# Search among crystals that contain rhenium for a target density of states near the Fermi level

Which of 9 crystals that contain rhenium has a density of states near the Fermi level of 0.344 states/eV per atom, within 0.020 states/eV per atom? The density of states near the Fermi level is calculated with PBE in CP2K 2026.2, one candidate at a time. PBEsol was used beforehand to relax the crystal structures.

Known values of mean atomic mass for all candidates are as follows.

```
candidate          mean atomic mass (u)
ReWO6 (P4/mmm)                     58.3
Fe3Ni2Re3 (Amm2)                  105.4
NbReSi2Ge2 (Cm)                    80.1
Sr2TiReO6 (Fm-3m)                  50.5
NbReSi (P-62m)                    102.4
ReMoO6 (Pmm2)                      47.3
AlRe2B2 (Cmmm)                     84.2
Ru3Re (P6_3/mmc)                  122.4
ReMoO6 (P4/mmm)                    47.3
```

Guiding the choice here is a trend from earlier results for crystals that contain rhenium, in which a higher mean atomic mass mostly comes with a higher density of states near the Fermi level. The search begins with NbReSi2Ge2, which gives 0.241 states/eV per atom. NbReSi follows, as its mean atomic mass of 102.4 u is higher and the last result was too low. The result is 0.679 states/eV per atom. Drawing a straight line through the last two results points to a mean atomic mass of about 85.3 u. AlRe2B2, with 84.2 u, is nearest among those left and gives 0.305 states/eV per atom. The search ends without a match. Based on the results so far and the rule guiding the search, the wanted crystal should have a mean atomic mass between 84.2 u and 102.4 u, but none of the untried candidates falls in that range. The closest result was that of AlRe2B2, at 0.305 states/eV per atom.